**A target maximum zone-centre phonon frequency without LO shift among crystals that contain tin**

We search 11 crystals that contain tin for one with a maximum zone-centre phonon frequency without LO shift of 331 cm⁻¹, within 20 cm⁻¹. One candidate at a time is calculated with PBEsol in the unnamed code.

Each candidate's mean nearest-neighbour distance is known from earlier calculations. The values are:

\begin{tabular}{lrr}
\hline
candidate & structure & mean nearest-neighbour distance (Å) \\
\hline
Ni4Sn2BiSb & I4/mmm & 2.581 \\
Si3SnO8 & C2/m & 1.806 \\
TaSn2BiO6 & P4/mmm & 2.215 \\
GeSn3O8 & Pmmm & 1.996 \\
Sn2Se3S & Fmm2 & 2.559 \\
Ce3SnO8 & C2/m & 2.258 \\
CuAuPd2Sn & P3m1 & 2.597 \\
WSnS4 & Imma & 2.425 \\
Cu2SnO3 & Imm2 & 1.972 \\
MnPtSn & half-Heusler & 2.650 \\
HfGe2SnO8 & I-4 & 1.839 \\
\hline
\end{tabular}

Earlier results for crystals that contain tin show that those with a larger mean nearest-neighbour distance mostly have a lower maximum zone-centre phonon frequency without LO shift. This rule guides the choice of the next candidate. The first calculation is for Ce3SnO8 and gives 553 cm⁻¹. The result is above the target. The next choice is a crystal with a larger mean nearest-neighbour distance: Sn2Se3S, at 2.559 Å. It gives 338 cm⁻¹. This result is within the tolerance, so this is the crystal being sought.